# Finding the biaxial strain in the (010) plane that gives Ga2B3N5 (Cm) the wanted volume per atom

This entry tracks the search for the biaxial strain in the (010) plane that brings the volume per atom of Ga2B3N5 (Cm) to 7.683 Å³, within 0.020 Å³, using r2SCAN calculations in VASP. Keep in mind that results exist only at -1.5, -0.75, 0, +0.75 and +1.5 %.

A first calculation at -0.75 % comes out at 7.771 Å³. So far the result is too high. We know that stretching a crystal usually gives it more volume, so the search moves to -1.5 %. That run gives 7.681 Å³. That is within the tolerance, so the search stops here.